For LiScCoH5 (P4/nmm), the aim is to locate the biaxial strain in the (001) plane at which the strain normal to the plane equals -0.613 % within 0.100 %. The runs below were done with PBE in VASP 6.6.1. Calculations for this entry are available only at -3, -1.5, +1.5 and +3 %.

A first calculation at +3 % returns -1.173 %.

The value so far is too low, and since a crystal that is stretched in a plane usually gets thinner across it, the next setting to try is +1.5 %, which gives -0.617 %.

The result lies within the allowed deviation from the target, so the search ends after two runs.